Finding a target lattice parameter a among crystals with the rock-salt structure

The question was which of 9 crystals with the rock-salt structure had a lattice parameter a of 4.888 Å, within 0.070 Å. We calculated the lattice parameter a one candidate at a time, with revPBE in the unnamed code.

The mean atomic mass was already known for every candidate. It is listed below.

```
candidate  mean atomic mass (u)
YSb                      105.33
BaO                       76.66
PbS                      119.63
NaCl                      29.22
NiO                       37.35
HfN                       96.25
LaS                       85.48
LaTe                     133.25
LaSe                     108.94
```

The choice followed earlier results for crystals with the rock-salt structure. In these, the lattice parameter a was mostly larger where the mean atomic mass was higher. The first candidate was YSb. Its lattice parameter a came out as 6.249 Å. Too high. The next candidate needed a lower mean atomic mass. NiO had 37.35 u and gave 4.261 Å. Too low. The next candidate needed a higher mean atomic mass. BaO had 76.66 u and gave 5.623 Å. The target window for mean atomic mass was set at 37.35 u to 76.66 u. It followed from the earlier results and the rule that guided the search. No candidate left untried had a mean atomic mass inside it. The nearest value was NiO's, 4.261 Å. The search ended there.